The question is which pressure gives RuMoTe2Se2 (P2/m) a mean nearest-neighbour distance of 2.558 Å, with a tolerance of 0.001 Å. PET-OMat-S calculations in UPET settle it. Runs are restricted to 0, 1, 2 and 4 GPa, and the search is confined to these settings.

The search begins at 4 GPa, with a result of 2.542 Å.

It is known that pressure usually brings the atoms closer together. Because the current value is too low, the next run used 1 GPa and obtained 2.558 Å.

This is within the tolerance. The search is complete after two runs.